On the pressure required for a prescribed density of Ru (hcp)

The question addressed here is at which pressure the density of Ru (hcp) reaches 12.541 g/cm³, within 0.020 g/cm³. It is answered by PET-MAD-S 1.6 calculations in UPET 0.3.1. Only the settings 0, 2.5, 5 and 10 GPa are accessible to the calculations.

A first calculation at 0 GPa gives 12.418 g/cm³. The current value is too low. It is known that pressure raises the density. The search therefore moves to 5 GPa, which yields 12.649 g/cm³. The straight line through the two most recent results meets the target at roughly 2.7 GPa. At 2.5 GPa, the nearest setting that can be used, the calculation gives 12.535 g/cm³. The target, 12.541 g/cm³, is thus reached within the tolerance after three runs.